# Target volume per atom in crystals that contain manganese: a candidate search

Among 14 crystals that contain manganese, one with a volume per atom of 11.91 Å³ (within 0.30 Å³) is sought. Candidates are calculated one after the other with LDA in VASP. The mean atomic mass is already known for every candidate and is listed below.

\begin{tabular}{lrr}
\hline
candidate & structure & mean atomic mass (u) \\
\hline
MnZn & CsCl type & 60.16 \\
MnAu2 & I4/mmm & 149.63 \\
MnRh & CsCl type & 78.92 \\
LuMnIn & P-6m2 & 114.91 \\
MnO2 & P-3m1 & 28.98 \\
MnPd & P4/mmm & 80.68 \\
MnNi3 & Cu3Au type & 57.75 \\
NaLaMnMoO6 & Cm & 40.88 \\
MnSi & P2\_13 & 41.51 \\
MnF2 & rutile & 30.98 \\
KMnF3 & cubic perovskite & 30.21 \\
MnO & R-3m & 35.47 \\
MnZn3 & Cu3Au type & 62.77 \\
MnS & CsCl type & 43.50 \\
\hline
\end{tabular}

For crystals that contain manganese, earlier results show that a higher mean atomic mass mostly goes with a larger volume per atom. This was used to guide the choice. Starting with MnO2, a value of 9.90 Å³ is found. This is too low, so a crystal with a higher mean atomic mass is taken next: MnNi3, with a mean atomic mass of 57.75 u. It gives 10.29 Å³. The value is too low. A candidate with a higher mean atomic mass, MnRh at 78.92 u, was calculated next and yields 12.88 Å³. A straight line through the last two results puts the target at a mean atomic mass of about 70.99 u. Of the remaining candidates, MnZn3 comes nearest (62.77 u), and it gives 12.26 Å³. Taking the last two results as a straight line, the target corresponds to a mean atomic mass of roughly 53.65 u. MnZn (60.16 u) is the nearest remaining candidate, and 12.10 Å³ is obtained for it. This crystal meets the tolerance and is the one that was looked for.